### Which of the iridium-doped crystals meets a target change in volume per atom

Here we search 13 iridium-doped crystals for a change in volume per atom of 1.521 %, to within 0.090 %. Each candidate is calculated in turn with PBE, using the unnamed code. The table below shows each candidate's distance to the site's neighbours, as found in earlier calculations.

```json
[
  {"candidate": "Os", "crystal structure": "hcp", "defect": "Ir-doped, cell of 36 atoms", "mean distance to neighbours (Å)": 2.73},
  {"candidate": "GaHg2PtPb2", "crystal structure": "R-3m", "defect": "Ir-doped, cell of 24 atoms", "mean distance to neighbours (Å)": 2.89},
  {"candidate": "MnFe6Co", "crystal structure": "P4/mmm", "defect": "Ir-doped, cell of 32 atoms", "mean distance to neighbours (Å)": 2.52},
  {"candidate": "Co4NiSi10", "crystal structure": "C2/m", "defect": "Ir-doped, cell of 30 atoms", "mean distance to neighbours (Å)": 2.45},
  {"candidate": "TaRuSb", "crystal structure": "half-Heusler", "defect": "Ir-doped, cell of 24 atoms", "mean distance to neighbours (Å)": 2.70},
  {"candidate": "PdTe2", "crystal structure": "Pa-3", "defect": "Ir-doped, cell of 24 atoms", "mean distance to neighbours (Å)": 2.69},
  {"candidate": "Ti2AlPt2P", "crystal structure": "R3m", "defect": "Ir-doped, cell of 24 atoms", "mean distance to neighbours (Å)": 2.54},
  {"candidate": "PtSi", "crystal structure": "Pnma", "defect": "Ir-doped, cell of 32 atoms", "mean distance to neighbours (Å)": 2.67},
  {"candidate": "FeNi6Pt", "crystal structure": "P4/mmm", "defect": "Ir-doped, cell of 32 atoms", "mean distance to neighbours (Å)": 2.56},
  {"candidate": "CoNiCu2", "crystal structure": "Cm", "defect": "Ir-doped, cell of 24 atoms", "mean distance to neighbours (Å)": 2.56},
  {"candidate": "Al5Rh2", "crystal structure": "P6_3/mmc", "defect": "Ir-doped, cell of 28 atoms", "mean distance to neighbours (Å)": 2.54},
  {"candidate": "AlRh", "crystal structure": "CsCl type", "defect": "Ir-doped, cell of 32 atoms", "mean distance to neighbours (Å)": 2.60},
  {"candidate": "Al3CoNiPt", "crystal structure": "C2/m", "defect": "Ir-doped, cell of 24 atoms", "mean distance to neighbours (Å)": 2.73}
]
```

Previous results for iridium-doped crystals point to a simple pattern. Where the distance to the site's neighbours is larger, the change in volume per atom is mostly smaller, and the search follows that.

We start with Ir-doped Ti2AlPt2P. Its change in volume per atom comes out at -0.334 %. That is too low, so a crystal with a smaller distance to the site's neighbours is next: Ir-doped Co4NiSi10, whose distance to the site's neighbours is 2.45 Å. It gives 2.116 %. A linear estimate from the last two results points to a distance to the site's neighbours of about 2.47 Å. The closest remaining candidate is Ir-doped MnFe6Co (2.52 Å), which gives 1.554 %. This crystal fits the target, and the search ends here.